## Finding the pressure that gives LiI (rock salt) a chosen lattice parameter a

For LiI (rock salt), we searched for the pressure at which the lattice parameter a equals 5.88 Å to within 0.01 Å, using PBE as implemented in CP2K. The setting can take only the values 0, 1, 2, 3 and 4 GPa, and no other values were available for the calculations.

At 0 GPa, the first calculation yields 6.05 Å. Our value is too high. We know that pressure usually shortens the lattice parameters, so the next setting to try is 1 GPa, and it yields 5.96 Å. A straight line through the last two runs reaches the target at about 1.9 GPa. The nearest available setting is 2 GPa, which gives 5.89 Å. The result falls within the tolerance, which completes the search after three runs.